### Adjusting the pressure to set the volume per atom of Na3Y3Se5S (Cm)

Calculations with r2SCAN in the unnamed plane-wave code were made to find at which pressure the volume per atom of Na3Y3Se5S (Cm) would come to 23.21 Å³, with a tolerance of 0.10 Å³. Only the settings 0, 1, 2 and 4 GPa were open to calculation.

The value obtained in the first run, at 0 GPa, was 25.10 Å³. So far the result had been too high. It is known that pressure lowers the volume per atom. The search therefore moved to 2 GPa, and this gave 24.04 Å³. A straight line through the two most recent runs met the target at roughly 3.6 GPa. Since 4 GPa was the nearest available setting, it was taken next. It gave 23.19 Å³. Since the value was within the tolerance, the search concluded, having required three runs in all.